Question: which of 12 point defects in crystals that contain germanium has a defect formation energy of 0.894 eV, within 0.100 eV? We calculate the defect formation energy with LDA in CP2K 2026.2, one candidate at a time.

Known maximum shifts of a host atom of the candidates, from earlier calculations:

| candidate | crystal structure | defect | max. shift of a host atom (Å) |
|---|---|---|---|
| GeSb2Te4 | R3m | Ge vacancy, cell of 27 atoms | 0.229 |
| Ge2TeS | Pm | Ge interstitial, cell of 33 atoms | 0.798 |
| Si6Ge7Sn | R3 | Sn-on-Si antisite (site 1 of 2), cell of 28 atoms | 0.163 |
| Si3Ge4Sn | P3m1 | F interstitial, cell of 33 atoms | 0.043 |
| SiGeSn2O8 | Cmm2 | O interstitial, cell of 25 atoms | 0.556 |
| Si5Ge3 | P3m1 | Ge vacancy (site 2 of 3), cell of 31 atoms | 0.411 |
| SiGe3Sn2N8 | R3m | Sn-on-Ge antisite, cell of 28 atoms | 0.101 |
| Ge2SnSe2S | P3m1 | Se-on-S antisite, cell of 24 atoms | 0.066 |
| SiGe2Sn | P3m1 | Ge-on-Si antisite (next to 1 Ge and 3 Si), cell of 32 atoms | 0.037 |
| GeSn3 | P2/m | Ge vacancy, cell of 31 atoms | 2.116 |
| GeTe | Cm | Ge-on-Te antisite, −1.6% biaxial strain in the (10-10) plane, cell of 32 atoms | 0.337 |
| GeSb4Te7 | P-3m1 | Ge-on-Te antisite (site 4 of 4), cell of 36 atoms | 0.206 |

For point defects in crystals that contain germanium, earlier results point one way: a larger maximum shift of a host atom mostly comes with a higher defect formation energy. The choice of candidate follows this. The Se-on-S antisite in Ge2SnSe2S first. Its defect formation energy is 0.259 eV. The result is below the target, so we move to a larger maximum shift of a host atom. The Ge vacancy in GeSb2Te4 has 0.229 Å and gives 0.920 eV. So this is the crystal we were looking for.